## Selecting from crystals that contain strontium by formation energy

Which of 12 crystals that contain strontium has a formation energy of -0.4521 eV/atom, within 0.0900 eV/atom? The formation energy is calculated for one candidate at a time with PBEsol in GPAW 26.7.0. Earlier calculations give the following values of mean nearest-neighbour distance for the candidates.

```
candidate   structure  mean nearest-neighbour distance (Å)
SrCo2P2        I4/mmm                               2.3860
BaSrAl8        P4/nmm                               2.8119
SrCaRu2O6       I-42m                               2.0649
Sr4Te3Se        Pm-3m                               3.2608
SrSi2PbO6      P4/mmm                               1.9955
SrAg4BiAs         R3m                               2.8240
SrMg2Sb2        P-3m1                               2.9556
Cs2SrSiO4       P-3m1                               2.3799
BaSrSi4          P2/m                               2.6641
Sr4CdHgGe2       R-3m                               3.3374
Sr2TaBiO6      P2_1/c                               2.1370
Ba2SrTi3O9       Cmmm                               2.1341
```

Since earlier results for crystals that contain strontium show a higher formation energy mostly where the mean nearest-neighbour distance is larger, the candidates are chosen with this in mind.

A first calculation, for Sr2TaBiO6, yields a formation energy of -2.4863 eV/atom.

Since the result is too low, the next candidate has a larger mean nearest-neighbour distance. SrMg2Sb2, with 2.9556 Å, gives -0.7654 eV/atom.

Linear estimate from the last two results: a mean nearest-neighbour distance of about 3.1046 Å. Nearest among those left is Sr4Te3Se with 3.2608 Å. Its result is -1.7861 eV/atom.

Against the rule of thumb, Sr4Te3Se moved the result away from the target. Clearly the mean nearest-neighbour distance is not the only factor, and the search goes on. With the value below the target, Sr4CdHgGe2 is tried next for its larger mean nearest-neighbour distance of 3.3374 Å. The result is -0.5226 eV/atom.

That is close enough to -0.4521 eV/atom, so the search stops after four runs.